A sequence of runs with PBEsol in the unnamed plane-wave code is carried out to identify the compressive stress along x at which the volume per atom of HfN (rock salt) equals 11.48 Å³ within 0.01 Å³. The settings considered here are restricted to -5, -2, -1 and 0 GPa.

An initial run is made at 0 GPa and results in 11.40 Å³. The first calculation used the setting at one end of the range and gave a value below the target. The search was accordingly restricted to the remaining side, where -2 GPa yielded 11.43 Å³.

A linear estimate from the last two runs places the target near -5.3 GPa. The closest setting available is -5 GPa, and it yields 11.48 Å³. The target is thus reached within the tolerance, and the search was completed after three runs.